At which pressure does the volume per atom of ZrPtGe (half-Heusler) reach 18.579 Å³, within 0.030 Å³? This is answered here by calculations with PBEsol in VASP 6.6.1. For reference, the available settings are 0, 2, 4 and 6 GPa, and no others.

We begin at 4 GPa, which gives 18.775 Å³.

The value so far is too high. Since pressure lowers the volume per atom, the next run moves to 6 GPa, which gives 18.571 Å³. The result meets the target within the tolerance, which ends the search after two runs.